Selection of a crystal of prescribed band gap from crystals of space group R3m

We search 11 crystals of space group R3m for one with a band gap of 4.58 eV within 0.10 eV, calculating band gap with PBEsol in the unnamed plane-wave code for one candidate at a time. Earlier calculations give the formation energy of each candidate:

```
candidate    formation energy (eV/atom)
VWCS                              -0.43
Si5Sn3                             0.13
SiSn                               0.19
Ba3TaNbO8                         -2.99
Zn3BeSeS3                         -0.83
GaBP2                             -0.16
Ge2SiN4                           -0.41
AlCuO2                            -1.66
ZrHfSn2O6                         -2.54
Mg2Cd2HgTe5                       -0.51
Nb2GaC                            -0.61
```

Earlier results for crystals of space group R3m show that a higher formation energy mostly accompanies a smaller band gap. This trend guides the choice of candidates.

Starting with GaBP2, the band gap is 0.29 eV.

The last value lies below the target. Moving to a lower formation energy, Ba3TaNbO8 (-2.99 eV/atom) is calculated, and 4.54 eV is obtained.

This crystal is therefore identified as the one sought, and no further candidates are examined.